The task is to find, among 8 crystals of space group R-3 that contain chlorine, a crystal whose band gap is 0.26 eV within 0.03 eV. I run rVV10 in the unnamed code for one candidate after another. Earlier calculations give the formation energy for each candidate, as listed here.

<table>
<tr><th>candidate</th><th>formation energy (eV/atom)</th></tr>
<tr><td>Ag2ReCl6</td><td>-0.7296</td></tr>
<tr><td>Cu2ReCl6</td><td>-0.7127</td></tr>
<tr><td>Na2ReCl6</td><td>-1.3515</td></tr>
<tr><td>Cu2SnCl6</td><td>-0.8895</td></tr>
<tr><td>ZrCu2Cl6</td><td>-1.3737</td></tr>
<tr><td>Cu2GeCl6</td><td>-0.7910</td></tr>
<tr><td>Li2ReCl6</td><td>-1.3429</td></tr>
<tr><td>Au2ReCl6</td><td>-0.4923</td></tr>
</table>

Among crystals of space group R-3 that contain chlorine, earlier results show that a higher formation energy mostly comes with a smaller band gap. So I use the formation energy to decide which candidate to try. Starting with Li2ReCl6, I find 0.92 eV. The result is above the target. I therefore choose Cu2SnCl6, with a higher formation energy of -0.8895 eV/atom, and get 0.23 eV. This is the crystal I was after, which ends the search.